To find the biaxial strain in the (0001) plane at which the minimum direct gap of MgTiBi2O6 (R3) is 2.651 eV, within 0.010 eV, I ran a series of calculations with LDA in VASP 6.6.1. Bear in mind that the calculations can be set up at -1.6, -0.8, 0, +0.8 and +1.6 % and at no other settings.

My starting point was 0 %, and the result there was 2.602 eV. It was too low, and without a second point I had no idea which way to go, so I ran -1.6 % as well, giving 2.710 eV.

A straight line through the last two runs reaches the target at about -0.73 %, and the nearest setting available is -0.8 %, which gave 2.656 eV. Since this lies within the tolerance, the search was complete after three runs.